Finding the pressure that gives CeRu4P12 (Im-3) a chosen mean nearest-neighbour distance

At which pressure does CeRu4P12 (Im-3) reach a mean nearest-neighbour distance of 2.3406 Å, within 0.0020 Å? We determine this by r2SCAN calculations with the unnamed plane-wave code. Keep in mind that calculations are possible at 0, 2, 4, 6 and 8 GPa and at no other settings.

We begin with 0 GPa, which yields 2.3689 Å. Known from physics: pressure usually brings the atoms closer together. With the current value too high, the search moves to 4 GPa and obtains 2.3510 Å. Drawing a straight line through the last two results, we expect the target near 6.3 GPa. The closest setting we can use is 6 GPa. It gives 2.3417 Å. This lies within the tolerance around the target of 2.3406 Å, so the search ends after three runs.